## A target volume per atom among crystals of space group C222

Calculations with PBEsol in VASP 6.6.1 are used to find which of 10 crystals of space group C222 has a volume per atom of 27.568 Å³, within 0.600 Å³. They are made for one candidate at a time.

Before any calculation, we have the mean atomic mass of each candidate, as listed below.

\begin{tabular}{lr}
\hline
candidate & mean atomic mass (u) \\
\hline
Nb3Si4As2 & 60 \\
CdNiPb8 & 183 \\
ZrHfSi2Se8 & 80 \\
Zr2CoNi3Si4 & 53 \\
HfSi2GeO8 & 36 \\
ZrGe2SnO8 & 40 \\
ZrTaMo2Si8 & 57 \\
Ge2Se6C & 70 \\
Zr3TiO8 & 37 \\
Co2NiCu2Ru3 & 76 \\
\hline
\end{tabular}

In earlier results for crystals of space group C222, the crystals whose mean atomic mass is higher mostly have a volume per atom that is larger. This trend guides the choice.

1. The first candidate is Zr2CoNi3Si4, whose volume per atom comes out as 13.361 Å³.
2. Too low. Following the rule of thumb, we choose CdNiPb8, whose mean atomic mass of 183 u is higher, and find 27.749 Å³.

Since the result is within the tolerance, the search has found its crystal.